### A target formation energy among crystals that contain titanium

The question is which of 13 crystals that contain titanium reaches a formation energy of -1.5724 eV/atom, with a tolerance of 0.1000 eV/atom. r2SCAN calculations in VASP test one candidate at a time.

Each candidate's mean nearest-neighbour distance is known from earlier calculations and appears in the following table.

| candidate | mean nearest-neighbour distance (Å) |
|---|---|
| TiNbN2 (I4_1/amd) | 2.1313 |
| ZrTiPb2O6 (I4mm) | 2.0472 |
| Ti4Nb2CN5 (P-3m1) | 2.1422 |
| Ti3TaNb2C6 (P2/m) | 2.1784 |
| Ti2Cu5AgMo2 (P4mm) | 2.5877 |
| TiN (rock salt) | 2.1199 |
| Ti3Au (Cu3Au type) | 2.8688 |
| Y2Ti2O7 (Fd-3m) | 2.0220 |
| TiPt7Si8 (Pm) | 2.4338 |
| TiTa2Si3Ge3 (C2) | 2.6071 |
| MgTi2ZnO6 (C2/c) | 1.8554 |
| Ti3WSi4 (Pm) | 2.4618 |
| BaTi2PbO6 (P4mm) | 2.0432 |

For crystals that contain titanium, earlier results show that the formation energy is mostly higher when the mean nearest-neighbour distance is larger, so the next candidate is chosen with that in mind.

First up is TiTa2Si3Ge3, with a result of -0.3598 eV/atom. The result is too high. Next is TiPt7Si8, whose mean nearest-neighbour distance is smaller at 2.4338 Å, and it gives -0.6729 eV/atom. A linear estimate puts the target near a mean nearest-neighbour distance of 1.9359 Å, so MgTi2ZnO6, the nearest remaining at 1.8554 Å, comes next. The result is -2.8807 eV/atom. A straight line through the last two results puts the target at a mean nearest-neighbour distance of about 2.1981 Å. Of those left, Ti3TaNb2C6 comes nearest (2.1784 Å), and it gives -0.9228 eV/atom. The last two results, joined by a straight line, suggest a mean nearest-neighbour distance of about 2.0712 Å. Among the remaining crystals, ZrTiPb2O6 at 2.0472 Å is closest. It gives -2.6633 eV/atom. By a straight line through the last two results, the target lies at a mean nearest-neighbour distance of roughly 2.1294 Å. Next is TiNbN2 (2.1313 Å), with a result of -1.5741 eV/atom. This crystal meets the target within the tolerance, which ends the search.